# Strain along [001] under uniaxial stress required for a target volume per atom in Au2Pd10SeS (I4/mmm)

At which strain along [001] under uniaxial stress does the volume per atom of Au2Pd10SeS (I4/mmm) come to 16.331 Å³, within 0.006 Å³? Calculations with PET-OMat-S in UPET answer this. Calculations can be run only at the following settings: -1, 0, +1 and +2 %.

A first run at 0 % gives 16.253 Å³. The value so far is too low. Since stretching a crystal usually gives it more volume, the next run moves to +2 %, which gives 16.331 Å³. This is within the tolerance, so the search ends here after two runs.